Out of 12 crystals of space group P-6m2 that contain selenium, we want the one with a formation energy of -0.6274 eV/atom, give or take 0.0200 eV/atom. Each candidate gets its own rVV10 run in the unnamed code. We already know the volume per atom of each candidate from earlier calculations. Here they are.

```
candidate   volume per atom (Å³)
ReMoSe4                   21.314
FeSbSe2S2                 21.815
HgSnSe2                   35.680
TaNiTe2Se2                23.483
TaFeSe2S2                 19.792
MoSnSe4                   23.912
NbWMo2Se8                 21.718
CdSnSe2                   34.602
V3MoSe8                   21.140
TiTaTe2Se2                25.550
HgGeSe2                   32.447
TiMo3Se8                  21.663
```

Here is a useful trend. Among crystals of space group P-6m2 that contain selenium, when the volume per atom is larger, the formation energy is mostly higher too. Earlier results show this. We follow it.

We start with HgSnSe2. Its formation energy comes out at -0.0801 eV/atom.

That's above the target. We go for a smaller volume per atom: TaNiTe2Se2, with 23.483 Å³. Result: -0.3846 eV/atom.

Too high. So next we want a smaller volume per atom. That's TaFeSe2S2, at 19.792 Å³. It gives -0.6656 eV/atom.

Draw a straight line through the last two results. Target at a volume per atom of about 20.294 Å³. So we take V3MoSe8, whose volume per atom is 21.140 Å³. That gives -0.6307 eV/atom.

That matches -0.6274 eV/atom. This is the one. It took four runs.